Biaxial strain in the (0001) plane and the volume per atom of MgZnO2 (R-3m): locating a target value

We want the volume per atom of MgZnO2 (R-3m) to be 8.929 Å³, within 0.030 Å³. The question is which biaxial strain in the (0001) plane gives this. Calculations with PBEsol in VASP answer it. The allowed settings are -4.5, -3, -1.5 and 0 %. We cannot run a calculation at any other setting.

We start at 0 %. The result is 9.541 Å³. We have a value that is too high. It is known that stretching a crystal usually gives it more volume. This points to -3 % as the next setting. That run gives 9.146 Å³.

A straight line through the last two runs reaches the target at about -4.6 %. The nearest setting available is -4.5 %. It gives 8.950 Å³. With 8.950 Å³, the run at -4.5 % meets the target. The search is over after three runs.

For reference, the runs are listed below in the order in which they were made.

| strain (%) | volume per atom (Å³) |
|---|---|
| 0 | 9.541 |
| -3 | 9.146 |
| -4.5 | 8.950 |